Using LDA in GPAW, I searched for the pressure at which ZnS (wurtzite) has a lattice parameter a of 3.6442 Å, within 0.0100 Å. Keep in mind that calculations could only be done for 0, 2.5, 5 and 10 GPa.

A first run at 0 GPa yields 3.7293 Å. So far the result is too high, and pressure usually shortens the lattice parameters. That points to 2.5 GPa, and running it gave 3.6944 Å. Based on a straight line through the previous two runs, about 6.1 GPa should do it. Running at 5 GPa, the nearest option, gives 3.6636 Å. Still short of the target after a step the right way, so the run goes on to 10 GPa. It gives 3.6094 Å. No setting hits the target. The target of 3.6442 Å lies between the results for 5 GPa and 10 GPa, two neighbouring settings, but neither is within tolerance. The closest is 5 GPa at 3.6636 Å, and a straight line between the two results reaches the target at about 6.8 GPa.